Target for this search: a mean nearest-neighbour distance of 2.2347 Å for GeSn4C3 (P3m1), within 0.0020 Å, set by choosing the pressure. The runs are done with rev-vdW-DF2 in Quantum ESPRESSO. For now, the runs are limited to the settings 0, 2, 4 and 8 GPa.

Starting at 0 GPa, the calculation gives 2.2600 Å. So far the result is too high. It is known that pressure usually brings the atoms closer together. Following this, the search moves to 4 GPa and obtains 2.2348 Å. That is close enough to 2.2347 Å, and the search stops after two runs.